For CrB (Cmcm), which strain along [010] under uniaxial stress gives a uniaxial stress of 10.4 GPa? Within 1.0 GPa is close enough. Calculations with r2SCAN in VASP will tell. Bear in mind that the runs are limited to -2, -1, +1 and +2 %.

Run one, at -1 %, returns -5.9 GPa. So far the value is too low. Since more stretching needs more tensile stress, the search moves to +2 %. The result is 10.5 GPa. Done. At +2 % we get 10.5 GPa, which meets the target of 10.4 GPa.